At what biaxial strain in the (010) plane does the volume per atom of WMo2Si6 (C222) reach 13.59 Å³, within 0.03 Å³? Calculations with PBEsol in VASP answer this. Calculations can be run at -1.5, -0.75, 0, +0.75 and +1.5 % and at no other settings.

The first calculation is done at 0 %. It gives 13.27 Å³. The last result was too low. The choice of the next setting follows from the fact that stretching a crystal usually gives it more volume. That setting is +0.75 %. It yields 13.42 Å³. The last two points, joined by a straight line, meet the target at about +1.60 %. The closest setting on offer is +1.5 %. There the value is 13.58 Å³. That is within the allowed distance from 13.59 Å³. The search is complete.

All runs described above are listed below in the order they were made.

```
strain (%)  volume per atom (Å³)
0                          13.27
0.75                       13.42
1.5                        13.58
```